Among 8 crystals of space group Cc that contain sulfur, we look for a volume per atom of 23.958 Å³. A deviation of up to 0.200 Å³ is accepted. Candidates are calculated one by one with r2SCAN, using VASP. The table below gives the mean atomic mass of all candidates. These values are known beforehand.

```
candidate    mean atomic mass (u)
GaCuHg2Se3S                 100.4
In2S3                        65.2
AgHgSbS3                     87.7
Cu2SnS3                      57.0
AlGaS3                       38.6
Sb2TeSeS                     96.4
InCuSeS                      72.3
AgHgBiS3                    102.3
```

For crystals of space group Cc that contain sulfur, a higher mean atomic mass mostly means a larger volume per atom. We use this to choose the next candidate. First candidate: Cu2SnS3. Result: 19.966 Å³. Too low. We move to a higher mean atomic mass and pick InCuSeS, whose mean atomic mass is 72.3 u. This gives 22.818 Å³. Since the result is too low, we choose a crystal with a higher mean atomic mass. This is AgHgSbS3, at 87.7 u. Its result is 24.126 Å³. This is the crystal we wanted. It took three runs.